Here we look for a share of Hf replaced by W that brings the formation energy of HfO2 (P2_1/c) to -3.33 eV/atom. The tolerance is 0.10 eV/atom. The runs use PBE in VASP 6.6.1. The calculations can be done at 0, 25, 50, 75 and 100 %. No other settings are available.

At 100 %, the first run gives -1.60 eV/atom. Since the first setting was at the end of the list and gave a value that is too high, the remaining settings all lie on one side. We take 75 %. The result is -2.02 eV/atom. The value moved toward the target, but not all the way. The next setting is 25 %, further on. There we get -3.00 eV/atom. A straight line through the last two points meets the target at roughly 8 %. So we try 0 % next. The result is -3.57 eV/atom. Here the search ends without a match. Between the neighbouring settings 0 % and 25 %, the results bracket -3.33 eV/atom. Neither is close enough. The closer one is 0 %, at -3.57 eV/atom. A straight-line estimate puts the target at roughly 11 %.